Which of 10 crystals of three elements has a band gap of 6.35 eV, to within 0.20 eV? We calculate the band gap for one candidate at a time, using HSE06@PBE in GPAW. Note for beginners: the structures were not relaxed with the same method. That step was done beforehand with PBEsol.

The table below lists the mean atomic mass of each candidate, which is already known.

```
candidate,structure,mean atomic mass (u)
KInTe2,I4/mcm,102.28
CsLi3Br4,Pm-3m,59.17
LiYF4,I4_1/a,28.64
Cd2AsP3,C2,65.44
Nb2Cd2O7,Fd-3m,47.51
Pb3TeSe2,P2_1/m,151.19
MgPb2S3,Pmn2_1,89.15
Ga3P2N,Cc,47.52
Al3GaSb4,Cm,79.71
ZnPbS2,R3m,84.17
```

We can use earlier results for crystals of three elements here: those with a higher mean atomic mass mostly have a smaller band gap, so this guides the choice.

The search starts with Al3GaSb4, for which we obtain 1.33 eV. The result is below the target, so the next candidate should have a lower mean atomic mass. We choose LiYF4, with 28.64 u, and get 10.34 eV. A linear estimate from the last two results suggests a mean atomic mass of about 51.26 u. Among those left, Ga3P2N is nearest at 47.52 u. Its result is 1.98 eV. Using a linear estimate from the last two results, the target should lie at a mean atomic mass of about 37.65 u. The nearest candidate left is Nb2Cd2O7, at 47.51 u, which gives 3.63 eV. Here the search finishes, and it has not turned up the crystal we wanted. Based on our results and on the rule used to choose candidates, a mean atomic mass between 28.64 u and 47.51 u would be expected, but none of the candidates still untried has one. Of everything we computed, Nb2Cd2O7's value of 3.63 eV was the closest.